## Choosing the biaxial strain in the (10-10) plane at which Al4GaInN6 (P3m1) attains a required band gap

At which biaxial strain in the (10-10) plane does the band gap of Al4GaInN6 (P3m1) reach 1.39 eV, to within 0.02 eV? Calculations with LDA in Quantum ESPRESSO 7.5 are used to find out. The choice of settings is limited to 0, +1, +2 and +3 %, and no further values can be calculated.

A first calculation at 0 % yields 1.52 eV.

With the first setting already at the limit of the range and its result too high, every remaining candidate lies on one side. Next in line is +1 %, with a result of 1.39 eV. That is close enough to the target to count, and the search ends here.